The task was to identify which of 12 crystals that contain antimony has a transverse speed of sound of 2.8 km/s within 0.1 km/s. The transverse speed of sound was computed successively for individual candidates with PET-OMAD-S in UPET 0.3.1. For all candidates, the mean atomic mass is known in advance, as listed below.

```json
[
  {"candidate": "Al4SbAs3", "structure": "P3m1", "mean atomic mass (u)": 56.81},
  {"candidate": "AlIn5Sb4AsN", "structure": "Pm", "mean atomic mass (u)": 98.09},
  {"candidate": "CuPtSb2", "structure": "P-3m1", "mean atomic mass (u)": 125.54},
  {"candidate": "Ca6SbPCl6", "structure": "P4/mmm", "mean atomic mass (u)": 43.28},
  {"candidate": "In4Sb2AsP", "structure": "Cm", "mean atomic mass (u)": 101.09},
  {"candidate": "CuPdSb2", "structure": "P-3m1", "mean atomic mass (u)": 103.37},
  {"candidate": "AlIn2SbP2", "structure": "I-4m2", "mean atomic mass (u)": 73.39},
  {"candidate": "MgAuSb", "structure": "half-Heusler", "mean atomic mass (u)": 114.35},
  {"candidate": "ZnSnSb2", "structure": "I-42d", "mean atomic mass (u)": 106.90},
  {"candidate": "In6SbAsP4", "structure": "C222", "mean atomic mass (u)": 84.12},
  {"candidate": "Ga3InSb3As", "structure": "R3m", "mean atomic mass (u)": 95.52},
  {"candidate": "Al2Ga2Sb3As", "structure": "Pm", "mean atomic mass (u)": 79.20}
]
```

For crystals that contain antimony, earlier results indicate that the transverse speed of sound is mostly lower where the mean atomic mass is higher. The search made use of this relation. The calculation for Ca6SbPCl6, taken first, gives 3.1 km/s. With the value above the target, the search moved to AlIn2SbP2, a crystal with a higher mean atomic mass (73.39 u), which gives 2.2 km/s. A straight line through the two most recent results meets the target at a mean atomic mass near 53.32 u. The nearest remaining candidate, Al4SbAs3 with 56.81 u, gives 2.8 km/s. This crystal thus satisfies the target of 2.8 km/s within the tolerance and is the one sought.